**Determination of the pressure at which PdIr3SiGe (Pmma) attains a target mean nearest-neighbour distance**

The aim was to find the pressure for which the mean nearest-neighbour distance of PdIr3SiGe (Pmma) equals 2.486 Å to within 0.002 Å. To this end, PBE calculations were run with VASP. The accessible settings are restricted to 0, 3, 6, 9 and 12 GPa, and no runs are possible at any other value.

The first run, at 0 GPa, gave 2.501 Å. So far the result is too high. It is known that pressure usually brings the atoms closer together. Accordingly, 6 GPa is chosen as the next setting, and 2.485 Å is obtained. The tolerance is met, and the search is concluded with two runs in total. An exact value of 2.486 Å would, by interpolation between the runs, correspond to about 5.62 GPa.